At which shear strain between [100] and [010] does the band gap of AlGa4In3P8 (Pm) reach 0.912 eV? We allow a tolerance of 0.007 eV and find the answer with PBEsol calculations in VASP. The settings available to us are limited to 0, +2.25, +4.5 and +6.75 %, so the search has to stay within these values.

The search starts at 0 %, where the result is 0.994 eV.

With +2.25 %, the next run gives 0.967 eV. We chose this setting because the first run, made at one end of the range, gave a value that was too high, which leaves only the settings on one side.

A straight line through the last two runs reaches the target at about +6.8 %. The nearest setting available is +6.75 %, and it gives 0.854 eV.

A linear estimate from the last two runs puts the target at about +4.4 %. The nearest setting we can use is +4.5 %, which gives 0.915 eV.

That result lies within the tolerance, and we can stop here. The search took four runs.